Which of the crystals that contain gallium has the wanted band gap

There are 11 crystals that contain gallium to choose from, and the goal is a band gap of 0.46 eV within 0.06 eV. Candidates are calculated in turn with revTPSS in VASP. These runs start from structures that had already been relaxed with PBE.

The mean atomic mass is already known for every candidate and is listed below.

```
candidate     structure  mean atomic mass (u)
GaInNi2Cu2        P-6m2                  71.5
Ga2In4As3P3          Cm                  76.4
GaCuAg5Sn          Pmm2                  98.9
Ga2O3              R-3c                  37.5
AlGa2BiN4            Pm                  53.9
GaAlP2            P-4m2                  39.7
AlGaSbAs            R3m                  73.3
Sc3Al4GaN8         R-3m                  26.5
AlGaIn3Sb4As         Cm                 100.3
Sc10GaInN12        C2/m                  33.4
GaInBiAs           Pmm2                 117.1
```

Earlier results for crystals that contain gallium show that those with a higher mean atomic mass mostly have a smaller band gap. That guides the choice of the next candidate. First up is Ga2O3. Its band gap comes out at 2.40 eV. The result is above the target, so I moved to a crystal with a higher mean atomic mass, namely GaInBiAs at 117.1 u. It gives 0.00 eV. From the last two results, the linear estimate is a mean atomic mass of about 101.8 u. Among those left, AlGaIn3Sb4As is nearest with 100.3 u. It gives 0.00 eV. To bring the value up, the next candidate has a lower mean atomic mass: AlGaSbAs (73.3 u). The result is 0.46 eV. With this result inside the tolerance, the search is complete after four runs.